The aim of this search is to identify, among 10 crystals that contain aluminium, one whose maximum zone-centre phonon frequency without LO shift equals 312 cm⁻¹ to within 4 cm⁻¹. Each candidate was calculated individually with MACE 0.3.16 at the MACE-MPA-0 level.

The table below gives the bulk modulus of each candidate, taken from earlier calculations.

```
candidate    structure  bulk modulus (GPa)
YSc2AlN4           R3m               189.6
Al4Cu             R-3m                85.9
Al4Sn           I4/mmm                58.6
AlCd2Cu             Pm                57.9
AlCo2Ag         P4/mmm               136.1
BaZrAl4Au4        P4mm                79.5
AlCo2W          P4/mmm               260.5
Al3Rh       Cu3Au type               146.9
Al5Ni             C2/m               101.6
Al2SbAs          P-4m2                60.3
```

For crystals that contain aluminium, earlier calculations indicate that the maximum zone-centre phonon frequency without LO shift is mostly higher where the bulk modulus is higher. This relation informed the order in which candidates were examined.

The calculation for BaZrAl4Au4, the first candidate, gives 371 cm⁻¹.

Since the result is too high, a candidate with a lower bulk modulus was selected, namely AlCd2Cu (57.9 GPa), which gives 264 cm⁻¹.

A linear estimate from the two most recent results places the target near a bulk modulus of 67.6 GPa. The nearest remaining candidate is Al2SbAs, with 60.3 GPa, which yields 310 cm⁻¹.

This is the crystal sought, identified after three runs.